Searching crystals of two elements for a wanted density

To find which of 11 crystals of two elements has a density of 2.73 g/cm³ within 0.20 g/cm³, we run HSE06+D3 calculations in VASP, one candidate at a time. Each candidate's mean atomic mass is known in advance, as the following table shows.

\begin{tabular}{lrr}
\hline
candidate & structure & mean atomic mass (u) \\
\hline
ZrS2 & CdI2 type & 52 \\
MoS2 & R3m & 53 \\
HfS3 & P2\_1/m & 69 \\
TiS2 & CdI2 type & 37 \\
HfS2 & CdI2 type & 81 \\
GaTe & R-3m & 99 \\
HgSe & P3\_221 & 140 \\
InSe & R-3m & 97 \\
MoSe2 & P6\_3/mmc & 85 \\
MoSe2 & R3m & 85 \\
SiS2 & CdI2 type & 31 \\
\hline
\end{tabular}

Earlier work on crystals of two elements suggests a helpful rule for them: where the mean atomic mass is higher, the density is mostly higher as well. This guides the choice.

Our first calculation, for MoSe2 (P6_3/mmc), yields 6.99 g/cm³. That is too high, so we turn to a crystal with a lower mean atomic mass: SiS2, whose mean atomic mass is 31 u. It gives 2.79 g/cm³. So this crystal is the one sought, found in two runs.